This search looks among 12 crystals that contain niobium for a mean nearest-neighbour distance of 2.69 Å within 0.02 Å. Candidates are taken one by one, and each is calculated with MS2 in GPAW 26.7.0. Each candidate is listed with its mean atomic mass, which is known beforehand.

\begin{tabular}{lr}
\hline
candidate & mean atomic mass (u) \\
\hline
NbRhSi (half-Heusler) & 74.6 \\
NbSF2 (P4/mmm) & 40.7 \\
TaNb2PdSi4 (Pm) & 73.2 \\
KNbS3 (R3m) & 45.6 \\
NbS (WC type) & 62.5 \\
NbFeSb (half-Heusler) & 90.2 \\
NbRhPb (half-Heusler) & 134.3 \\
HfTa4NbC4 (C2/m) & 104.3 \\
NbRhSn (half-Heusler) & 104.8 \\
TiTaNbCo9 (P4mm) & 71.0 \\
NbRhGe (half-Heusler) & 89.5 \\
NbGe2 (P6\_222) & 79.4 \\
\hline
\end{tabular}

The choice is guided by earlier results for crystals that contain niobium, in which a higher mean atomic mass mostly goes with a larger mean nearest-neighbour distance.

First, NbFeSb is calculated, with a result of 2.55 Å. Because the last result is too low, the next choice is NbRhSn, a crystal with a higher mean atomic mass (104.8 u). It gives 2.66 Å. The result is too low. Going to a higher mean atomic mass leads us to NbRhPb (mean atomic mass 134.3 u), with a result of 2.69 Å. With this result inside the tolerance, the search stops here, after three runs.